At which biaxial strain in the (0001) plane does the volume per atom of Al4GaAs5 (R3m) attain 22.861 Å³, within a tolerance of 0.070 Å³? This question is addressed by PET-MAD-S 1.6 calculations in UPET. The set of settings at which runs were possible comprises 0, +1.2, +2.4 and +3.6 % and no others.

We begin at +1.2 %, which gives 23.323 Å³. The current value is too high. As stretching a crystal usually gives it more volume, the appropriate next setting is 0 %, for which the calculation returned 22.894 Å³. This falls within the tolerance, and the search is accordingly concluded.